Finding the share of Se replaced by S that gives Se (P3_121) a target lattice parameter c

The goal is the share of Se replaced by S that brings the lattice parameter c of Se (P3_121) to 5.05 Å, within 0.03 Å. We calculate with PBE+D3(BJ) in GPAW. The data set contains runs at 0, 11.1, 44.4, 77.8 and 100 % only.

A first run at 77.8 % returns 4.58 Å.

Too low, but one run leaves the direction unknown. We therefore run at 100 %, which yields 4.43 Å.

A linear estimate from the last two runs puts the target near 8 %. We run at 11.1 %, the closest setting available, and obtain 5.06 Å.

That matches the target of 5.05 Å within the tolerance, and the search ends after three runs.